We are given 11 point defects in crystals that contain scandium and need one with a defect formation energy of 10.7 eV, to within 0.4 eV. Candidates are calculated one by one using PET-OMat-S in UPET. Here are the candidates together with their outward shift of the neighbours, taken from earlier calculations.

\begin{tabular}{lrrr}
\hline
candidate & crystal structure & defect & mean outward shift of neighbours (Å) \\
\hline
YSc2AlN4 & P2 & Al-on-Y antisite (site 2 of 2), cell of 32 atoms & -0.12 \\
Sc2GeTe3Se & Imm2 & Se vacancy, cell of 34 atoms & 0.15 \\
Sc3AlN4 & R-3m & Al vacancy, cell of 31 atoms & 0.12 \\
ScP & rock salt & P vacancy, cell of 31 atoms & 0.09 \\
ScTaRu2Si2 & Pmn2\_1 & Ru-on-Ta antisite, cell of 24 atoms & -0.03 \\
Sc2AlInN4 & P3m1 & Sc-on-Al antisite, cell of 32 atoms & 0.11 \\
Sc3S2 & R-3m & S vacancy, cell of 34 atoms & -0.01 \\
ScAl2BiO6 & R3 & Sc vacancy, cell of 39 atoms & 0.24 \\
ScInN2 & C2/m & Sc vacancy (site 1 of 2), cell of 23 atoms & 0.15 \\
YScO3 & R3c & Y-on-Sc antisite, cell of 30 atoms & 0.10 \\
LiScSn & half-Heusler & Sc-on-Sn antisite, cell of 24 atoms & 0.10 \\
\hline
\end{tabular}

To guide the choice, we use a trend from earlier results for point defects in crystals that contain scandium: those with a larger outward shift of the neighbours mostly have a higher defect formation energy.

The first candidate is the Al vacancy in Sc3AlN4, whose defect formation energy comes out as 7.7 eV. As the value falls short of the target, the next candidate should have a larger outward shift of the neighbours. This is the Se vacancy in Sc2GeTe3Se, at 0.15 Å, which gives 2.1 eV. Here the rule of thumb fails: the Se vacancy in Sc2GeTe3Se lies further from the target, so more than outward shift of the neighbours matters. The search proceeds. To bring the value up, the next candidate has a larger outward shift of the neighbours: the Sc vacancy in ScAl2BiO6 (0.24 Å). It returns 10.5 eV. Since this crystal meets the target, the search is complete after three runs.